Matching a required electron affinity within a set of films that contain tellurium

From 11 films that contain tellurium, a crystal is to be identified whose electron affinity is 3.097 eV, within 0.060 eV. The electron affinity is obtained one candidate at a time from HSE06 calculations in VASP. The crystal structures had been relaxed with PBEsol before these calculations. Earlier calculations provide the band gap for every candidate, as shown below.

| candidate | crystal structure | film | band gap (eV) |
|---|---|---|---|
| GeSnTeSe(010) | Cm | 10.4 Å | 0.83 |
| TeO2(101) | P4_12_12 | 12.2 Å | 3.69 |
| LiScTe2(11-20) | R3m | 6.9 Å | 1.96 |
| SrTe(110) | – | 9 Å, Sr at the surface | 2.47 |
| Zn2TeS(11-20) | P3m1 | 4.0 Å | 3.91 |
| Pb2TeS(11-20) | R-3m | 4.4 Å | 2.10 |
| ZnCdTe2(110) | I-42d | 4.4 Å | 2.98 |
| Al2TeC(11-20) | R3m | 7.3 Å | 1.49 |
| InTlTe2(101) | I4/mcm | 8.1 Å | 1.38 |
| Cd4TeSe3(10-10) | – | 15 Å, Te at the surface | 1.45 |
| MgZn2Te3(100) | – | 11 Å, Te at the surface | 2.82 |

The choice is guided by earlier results for films that contain tellurium: where the band gap is larger, the electron affinity mostly takes a smaller value.

1. The search begins with InTlTe2(101). Its electron affinity is calculated to be 3.716 eV.
2. The value is too high. Taking SrTe(110) next, whose band gap is 2.47 eV and thus larger, gives 2.247 eV.
3. The last two results suggest, by a linear estimate, a band gap of about 1.84 eV. LiScTe2(11-20) is closest among those left, at 1.96 eV. It yields 3.763 eV.
4. The last two results, joined by a straight line, point to a band gap of about 2.18 eV. The nearest candidate left is Pb2TeS(11-20) (2.10 eV), which gives 3.094 eV.

As this agrees with the target value of 3.097 eV within the tolerance, this crystal is the one sought.